A value of the biaxial strain in the (001) plane is looked for at which the maximum zone-centre phonon frequency without LO shift of Si3Sn (P-4m2) lies within 2 cm⁻¹ of 466 cm⁻¹. The calculations are done in VASP with PBE. For this question, the settings at which runs can be carried out are -3, -1.5, 0, +1.5 and +3 %, and no others.

A value of 442 cm⁻¹ is found in the first run, which is made at 0 %.

The result is too low, but with only one run it is not known which way the setting should be changed. A second run is therefore made at +1.5 %, and 428 cm⁻¹ is obtained.

A linear estimate from the last two runs puts the target at about −2.6 %. Since the nearest setting that can be used is −3 %, the next run is made there. It gives 466 cm⁻¹.

The difference from the target, 466 cm⁻¹, is now within the tolerance, so the search can be ended.

A complete list of the runs, in the order in which they were made, is given below.

| strain (%) | max. phonon at Γ, no LO shift (cm⁻¹) |
|---|---|
| 0 | 442 |
| 1.5 | 428 |
| −3 | 466 |